The target here is a volume per atom of 9.587 Å³ for MnO2 (P4_2nm), accepted within 0.030 Å³. Runs at different values of the biaxial strain in the (001) plane are calculated with PBE in Quantum ESPRESSO until one meets it. The set of settings for which runs can be carried out is fixed to -1.5, 0, +1.5 and +3 %.

The first run, at 0 %, gives 9.422 Å³. Because stretching a crystal usually gives it more volume, and the value so far is too low, the workflow moves to +1.5 %. This run gives 9.603 Å³. With this result inside the tolerance, the workflow stops, having used two runs in total. An interpolation between the runs puts the point of exactly 9.587 Å³ at about +1.37 %.